### Finding a match for a given basal-plane lattice thermal conductivity at 300 K in crystals of space group I-4

Task: find which of 10 crystals of space group I-4 has a basal-plane lattice thermal conductivity at 300 K of 4.58 W/(m K), within 0.40 W/(m K). The basal-plane lattice thermal conductivity at 300 K is calculated for one candidate at a time, with PET-OMat-S in UPET 0.3.1.

Debye temperature for each candidate, known from earlier calculations:

```
candidate,elastic Debye temperature (K)
Hg2GeSnAs4,200
LiSnBO4,465
Zn2GeSnAs4,284
LiBePS4,383
LiPbBO4,354
ZnCu2GeSe4,269
GaCuHg2Se4,191
GaCuHg2S4,235
BAsO4,508
GaCuHg2Te4,169
```

For crystals of space group I-4, earlier results show a trend: those with a higher Debye temperature mostly have a higher basal-plane lattice thermal conductivity at 300 K. The search uses this.

Run 1 is LiBePS4. The basal-plane lattice thermal conductivity at 300 K comes out at 7.04 W/(m K). Too high. Next is a crystal with a lower Debye temperature: LiPbBO4, at 354 K. It gives 6.89 W/(m K). Too high, so we look for a lower Debye temperature. Zn2GeSnAs4 has 284 K. It gives 11.34 W/(m K). The result for Zn2GeSnAs4 moved away from the target, against the rule of thumb. The Debye temperature does not decide alone. The search continues. Next, GaCuHg2S4 was chosen for its lower Debye temperature of 235 K, since the previous value was too high. It yields 1.32 W/(m K). The last two results, on a straight line, point to a Debye temperature of about 251 K. ZnCu2GeSe4 (269 K) is nearest and gives 4.74 W/(m K). The target was 4.58 W/(m K). This crystal meets it, so the search stops.